The mean nearest-neighbour distance of Sc4InN5 (C2/m) depends on the thickness of a film with (100) faces. We look for the thickness of a film with (100) faces that gives 2.0319 Å, within 0.0070 Å. For this we run MACE-MPA-0 calculations in MACE 0.3.16. Only a fixed set of settings is available. These are 4.6, 9.2, 13.8 and 18.4 Å.

At 13.8 Å, the first run gives 2.1490 Å. The result is above the target. We do not yet know the direction. A second run at 18.4 Å gives 2.1698 Å.

The result drifted from the target. So we turn around and run at 9.2 Å. It gives 2.1051 Å. We moved toward the target but did not reach it. We continue to 4.6 Å. This gives 2.0284 Å. This result matches 2.0319 Å within the tolerance. So the search is complete.